### Strain along [001] under uniaxial stress and the maximum zone-centre phonon frequency without LO shift of SiO2 (rutile)

This part of the data set records a search for the strain along [001] under uniaxial stress that brings the maximum zone-centre phonon frequency without LO shift of SiO2 (rutile) to 900.78 cm⁻¹, to within 0.80 cm⁻¹, using calculations with PBE in VASP 6.6.1. The settings available for runs are -3, -1.5, 0, +1.5 and +3 %, and each run uses exactly one of them.

The search begins at 0 %, where the result is 905.27 cm⁻¹. Being too high, this first value calls for a second run to find the direction. At +3 % the result is 897.66 cm⁻¹.

According to a linear estimate based on the last two runs, the target is reached at about +1.8 %. The nearest available setting is +1.5 %, where the result is 901.33 cm⁻¹. With this the search was complete, since the result is within the tolerance.